## Selecting among crystals of three elements by effective electron mass

Which of 11 crystals of three elements has an effective electron mass of 0.082 mₑ, within 0.020 mₑ? To answer this, the candidates are calculated one at a time with AM05 in VASP 6.6.1. These calculations start from structures relaxed with PBE. The table below lists the minimum direct gap of each candidate. These values come from earlier calculations.

| candidate | minimum direct gap (eV) |
|---|---|
| AlIn5P6 (Cm) | 0.8 |
| TaSbO5 (Pm) | 1.8 |
| Si2SnO6 (C222) | 3.2 |
| Si2CO6 (C222) | 6.0 |
| TaVO5 (Cm) | 1.7 |
| MgSnO2 (Imma) | 2.0 |
| Si2GeO6 (C2) | 4.6 |
| Zr2Sn3O10 (Cmmm) | 2.2 |
| Si2GeO6 (C222) | 4.4 |
| AlGa2As3 (Cm) | 0.5 |
| Ge2N2O (Cmc2_1) | 2.7 |

Among crystals of three elements, the minimum direct gap and the effective electron mass mostly rise together. So a larger minimum direct gap points to a larger effective electron mass. This guides the next choice.

1. Si2GeO6 (C2) is the first candidate. Its effective electron mass is 0.554 mₑ.
2. The value is too high. So the search moves to a smaller minimum direct gap. The next candidate is Si2SnO6 (3.2 eV), which gives 0.632 mₑ.
3. The result for Si2SnO6 moved away from the target. This goes against the rule of thumb. So the minimum direct gap is not all that counts. The search goes on. Since the value exceeds the target, Zr2Sn3O10 is chosen next for its smaller minimum direct gap of 2.2 eV. Result: 0.389 mₑ.
4. On a straight line through the last two points, the target lies at a minimum direct gap of about 0.9 eV. AlIn5P6, with 0.8 eV, is nearest among those left. Its result is 0.069 mₑ.

That matches the target. No further crystal needs to be checked.